Target: a band gap of 0.51 eV, within 0.02 eV, among 8 crystals of space group Cm. Candidates are computed one by one using PBEsol+D3(BJ) in PySCF. These calculations use structures relaxed with PBE+D3(BJ).

Known values of the mean atomic mass for the candidates:

```
candidate    mean atomic mass (u)
In6Te5S                    113.25
Bi3SbTe4Se2                141.70
Sn2SeS3                     68.76
In6Te4SeS                  109.20
In6Se5S                     92.99
In6Te2Se3S                 101.09
As4Se3S3                    63.28
In6Te3Se2S                 105.14
```

Following earlier results for crystals of space group Cm, in which a higher mean atomic mass mostly came with a smaller band gap, the choice is made accordingly.

1. For In6Te3Se2S, the first candidate, the result is 0.46 eV.
2. Too low. Next is In6Se5S, with the lower mean atomic mass of 92.99 u, giving 0.52 eV.

The result is within tolerance, so this is the crystal sought, and the search ends after two runs.